For GaPSe4 (I-4), which biaxial strain in the (001) plane brings the refractive index to 2.73, give or take 0.01? We find out by running PBE in VASP. In this set of calculations, runs are possible at -3.6, -2.4, -1.2 and 0 % and nowhere in between.

The first run, at −2.4 %, gives 2.70. Too low so far. A second run at −3.6 %, to learn the direction, gives 2.73. This lands close enough to 2.73, and we stop.